### Candidates for a target band gap among crystals that contain tellurium

This section searches 10 crystals that contain tellurium for one with a band gap of 0.68 eV to within 0.10 eV, calculating the band gap of each candidate in turn with r2SCAN+D3(BJ) in GPAW.

Candidates and their known mean atomic mass:

```
candidate           mean atomic mass (u)
W3MoTe4S4 (P3m1)                  107.18
TeH2O3 (P1)                        29.60
GaTe (P-6m2)                       98.66
ScInTe3 (P3m1)                    108.52
ZrHfTi2Te8 (P2/m)                 115.52
TiWTe2Se2 (P-6m2)                 107.47
Pt4Te3Se4S (Cm)                   125.92
KLiTe (P4/nmm)                     57.88
Bi4Sb4TeSe5S6 (Pm)                101.89
GaAuTeSe (R3m)                    118.32
```

For crystals that contain tellurium, earlier results indicate that the band gap is mostly smaller when the mean atomic mass is higher. This is used to select candidates.

Run 1: Bi4Sb4TeSe5S6, band gap 0.34 eV. This is too low, so a crystal with a lower mean atomic mass is next: KLiTe, with a mean atomic mass of 57.88 u. It gives 3.22 eV. The straight line through the two latest results reaches the target near a mean atomic mass of 96.69 u. The nearest candidate left is GaTe, at 98.66 u, which gives 0.72 eV. This is within the tolerance of the target, so this crystal is the one sought.